Determination of the strain along [11-20] under uniaxial stress that yields a target band gap in AlIn2As3 (P3m1)

For AlIn2As3 (P3m1), the strain along [11-20] under uniaxial stress is sought that yields a band gap of 1.199 eV, with a tolerance of 0.009 eV. Answers are obtained from B3LYP calculations carried out with PySCF. All calculations were performed on structures previously relaxed at the PBEsol level. In the present work, only the settings -3.6, -2.4, -1.2 and 0 % were accessible to calculation.

We begin at 0 %, which gives 1.301 eV.

A result that is too high at the outermost setting leaves only one direction open. The subsequent run therefore used −1.2 %, for which the value was 1.258 eV.

A straight line through the last two runs reaches the target at approximately −2.8 %. The nearest available setting, −2.4 %, gives 1.201 eV.

The result agrees with the target of 1.199 eV within the tolerance, which concludes the search.